For CaCu5 (P6/mmm), I searched for the biaxial strain in the (11-20) plane that brings the mean nearest-neighbour distance to 2.547 Å ± 0.001 Å. All runs used PBEsol in SIESTA. My runs are restricted to a fixed set of settings, namely -0.5, 0, +0.5 and +1 %.

Starting point: 0 %, result 2.538 Å.

At this point the result is too low. I know that stretching a crystal usually moves its atoms apart, so the next setting to try is +1 %. It gave 2.547 Å.

The result lies within the tolerance of the target, so no further runs are needed.